## Screening crystals that contain strontium for a target elastic constant C12

Here the question is which of 9 crystals that contain strontium reaches an elastic constant C12 of 85.1 GPa, give or take 4.0 GPa. The elastic constant C12 is computed for one candidate at a time, with rigid-ion Morse in LAMMPS. The table below gives the volume per atom for each candidate, taken from earlier calculations.

| candidate | structure | volume per atom (Å³) |
|---|---|---|
| BaSr2Ge3O9 | P4/mmm | 11.485 |
| BaSr2O3 | P-3m1 | 18.189 |
| BaSrZr2O6 | P4/mmm | 14.577 |
| SrCaTi2O6 | Fm-3m | 11.742 |
| BaSrTi2O6 | Fm-3m | 12.463 |
| Sr3ZrTi2O9 | P4/mmm | 12.938 |
| Sr2CaO3 | P-3m1 | 15.783 |
| SrCaSn2O6 | P4/mmm | 13.203 |
| Sr3Al2O6 | I4/mmm | 13.050 |

For crystals that contain strontium, earlier results suggest that the elastic constant C12 is mostly lower where the volume per atom is larger. We use this as a guide.

We start with BaSr2O3, which gives 39.0 GPa. The result is too low. Going to a smaller volume per atom leads us to Sr2CaO3 (volume per atom 15.783 Å³), with a result of 50.3 GPa. Because the last result is too low, the next choice is SrCaSn2O6, a crystal with a smaller volume per atom (13.203 Å³). It gives 86.6 GPa. That is within the tolerance, so the search ends with this crystal.